Objective: identify which of 10 crystals that contain scandium has a density of 7.93 g/cm³, within 0.20 g/cm³. The density is calculated with PBEsol in Quantum ESPRESSO, one candidate at a time. For guidance, the already known mean atomic mass of the candidates is tabulated below.

```
candidate    structure  mean atomic mass (u)
La2ScAlO6         I4/m                 44.58
YScAl2N4           R3m                 30.48
ScAl2GaO6         Pmma                 26.46
Sc3GaC           Pm-3m                 43.32
MgScGa3CdO8        R3m                 37.06
ScPb2BiO6       P4/mmm                 76.43
ScNi2Sb        Heusler                 71.03
ScAlBN3           P3m1                 20.79
Sc3AlN4          P-43m                 27.23
Sc3In2N5        I4/mmm                 43.45
```

Within crystals that contain scandium, earlier results link a higher mean atomic mass to a higher density in most cases. The selection relies on this.

Starting with ScPb2BiO6, the calculated density is 8.96 g/cm³. The last value is too high. Moving to a lower mean atomic mass, the next candidate is ScNi2Sb, with 71.03 u. It gives 8.03 g/cm³. With 8.03 g/cm³, ScNi2Sb meets the target of 7.93 g/cm³.